Among 12 crystals of three elements, the search looks for one with an entropy at 298 K of 37.75 J/(K·mol of atoms), within 0.60 J/(K·mol of atoms). Each candidate is calculated separately with PET-OMAD-S in UPET.

For each candidate, the mean nearest-neighbour distance is already known from earlier calculations:

| candidate | mean nearest-neighbour distance (Å) |
|---|---|
| Ni3Pb2S2 (R-3m) | 2.336 |
| AlGa3Sb4 (R3m) | 2.647 |
| HfTiN2 (P4/mmm) | 2.182 |
| CaCd2P2 (P-3m1) | 2.668 |
| Sc2ZnCd (Heusler) | 2.945 |
| Ag2HgI4 (P-42m) | 2.797 |
| Y3InC (Pm-3m) | 2.634 |
| Sr2HN (R-3m) | 2.623 |
| ReTeS (F-43m) | 2.485 |
| AlGa3P4 (P-4m2) | 2.358 |
| LiIn2Ir (Heusler) | 2.791 |
| LiGaTe2 (I-42d) | 2.649 |

In crystals of three elements, the entropy at 298 K is mostly higher when the mean nearest-neighbour distance is larger, as earlier results show. The search uses this trend to pick candidates.

1. The first run, for LiGaTe2, yields an entropy at 298 K of 38.52 J/(K·mol of atoms).
2. Too high. The next candidate, Y3InC, has a smaller mean nearest-neighbour distance of 2.634 Å and gives 34.73 J/(K·mol of atoms).
3. The result is too low, so the next candidate has a larger mean nearest-neighbour distance: AlGa3Sb4, with 2.647 Å. It gives 37.38 J/(K·mol of atoms).

This crystal is the one that was looked for, and the search ends after three runs.